For Ga2InSe2S (single layer), the share of Ga replaced by Al is sought at which the mean nearest-neighbour distance equals 2.4490 Å to within 0.0010 Å. The mean nearest-neighbour distance is calculated with PET-OMat-S using UPET. Only the settings 0, 25, 50, 75 and 100 % were available for the calculations.

A first calculation was made at 25 %. It gave 2.4537 Å. The value exceeds the target, and one run alone does not indicate the direction. A second run at 0 % gave 2.4625 Å. A linear estimate from the last two results places the target near 38 %. The run at 50 %, the closest setting available, gave 2.4490 Å. The target is thus met within the tolerance, and the search concludes.